Let me now determine at which pressure the mean nearest-neighbour distance of AlNi (CsCl type) equals 2.4415 Å to within 0.0009 Å. I calculate it with LDA, running GPAW 26.7.0. Runs are possible at 0, 1.5, 3 and 4.5 GPa, and at no other settings.

To start, I take 4.5 GPa and get 2.4357 Å. I have a value that is too low. Because pressure usually brings the atoms closer together, the next setting to try is 1.5 GPa, and it yields 2.4478 Å. Drawing a straight line through the last two results, I expect the target near 3.1 GPa. I take the closest available setting, 3 GPa, and get 2.4417 Å. This is close enough to the target of 2.4415 Å, and the search ends after three runs.

The next table gathers the runs described so far, listed in the order I ran them.

| pressure (GPa) | mean nearest-neighbour distance (Å) |
|---|---|
| 4.5 | 2.4357 |
| 1.5 | 2.4478 |
| 3 | 2.4417 |